A target density among crystals that contain titanium

Which of 10 crystals that contain titanium has a density of 6.266 g/cm³, within 0.200 g/cm³? To find out, we calculate the density with PBE in Quantum ESPRESSO for one candidate after another.

Each candidate's mean atomic mass is known in advance and appears in the table below.

```
candidate	mean atomic mass (u)
TiGeO4 (I4_1md)	30.75
TiSi5N8 (I-4)	21.45
Ti2NbN2 (R3m)	43.33
ScTiBi2O6 (R3)	60.68
CsTiCuN2 (P-4m2)	54.47
ZrTiN2 (P2/m)	41.78
ZrTi3Nb2N6 (P3m1)	42.06
HfTiSi2O8 (P1)	34.21
TiV2WGe8 (C222)	76.22
TiWMoC2 (R3m)	70.34
```

Among crystals that contain titanium, a higher mean atomic mass has mostly gone with a higher density in earlier results. We use this to pick the next candidate. The first candidate is TiSi5N8, whose density comes out at 3.468 g/cm³. Since the value falls short of the target, Ti2NbN2 was taken next because of its higher mean atomic mass of 43.33 u. The result is 6.179 g/cm³. So this is the crystal that was looked for, and no further candidates need to be checked.